The question here is which of 16 crystals of three elements has a band gap of 4.98 eV, within 0.20 eV. The band gap is calculated with HSE06@PBE in GPAW, one candidate at a time. The structures used here are not relaxed with the same method. They were relaxed earlier with PBEsol.

The mean atomic mass of each candidate is already known and is listed below.

```
candidate	structure	mean atomic mass (u)
YNbO4	P4/nbm	41.0
CsCdF3	cubic perovskite	60.5
SrICl	half-Heusler	83.3
K3NaH4	Pm-3m	18.0
MgBe3O4	Pm	14.4
ZnBeS2	P6_3mc	34.6
Hf2N2O	I4/mmm	80.2
SiCO4	C222_1	17.3
Al2CdS4	I-4	42.1
Ag3Br2Cl	P-6m2	86.5
Na2HCl	R-3m	20.6
MgPbS2	Pmmn	73.9
AlAgO2	P6_3/mmc	41.7
PbZrO3	cubic perovskite	69.3
Ge5SnC6	P31m	46.2
Na4I3F	Pm-3m	61.5
```

We rely on a trend seen in earlier results for crystals of three elements. Those with a higher mean atomic mass mostly have a smaller band gap. Starting with Al2CdS4, we obtain 4.01 eV. Too low. Moving to a lower mean atomic mass, the search takes ZnBeS2, at 34.6 u, which returns 3.95 eV. The rule of thumb fails for ZnBeS2, whose result lies further from the target. So the mean atomic mass is not the only thing that counts. We continue the search. Since the value falls short of the target, Na2HCl was taken next because of its lower mean atomic mass of 20.6 u. The result is 5.10 eV. That matches the target of 4.98 eV, so this crystal is the one sought.